# Search for a target formation energy among crystals that contain strontium

Which of 12 crystals that contain strontium has a formation energy of -3.16 eV/atom, to within 0.10 eV/atom? The formation energy is obtained candidate by candidate from PBEsol calculations in VASP 6.6.1. Each candidate's volume per atom has been determined in earlier calculations. The values are as follows.

| candidate | volume per atom (Å³) |
|---|---|
| SrZrSnPbO6 (P4/mmm) | 13.833 |
| Sr2CaMoO6 (Fm-3m) | 13.902 |
| Sr3VO4 (Pm-3m) | 15.150 |
| Sr3Zr3Sn2C2 (P-4m2) | 22.739 |
| Sr2NbRuO6 (I4/m) | 12.360 |
| BaSrIr2O6 (P4/mmm) | 12.650 |
| BaSr3S6 (Imm2) | 25.179 |
| Sr3Hf2O7 (I4/mmm) | 14.456 |
| SrIn2Si2 (P4mm) | 29.003 |
| Sr2Cu3Cl2O4 (I4/mmm) | 16.921 |
| Sr2RhO4 (I4/mmm) | 13.437 |
| Sr3LaTaAl3O12 (Amm2) | 11.414 |

Earlier results for crystals that contain strontium show that those with a larger volume per atom mostly have a higher formation energy. This trend guides the choice of candidates. Calculated first, Sr2NbRuO6 has a formation energy of -2.56 eV/atom. This is too high, so a crystal with a smaller volume per atom is taken next: Sr3LaTaAl3O12, whose volume per atom is 11.414 Å³. It gives -3.12 eV/atom. With its result inside the tolerance, this crystal is the one sought, and no further candidates are examined.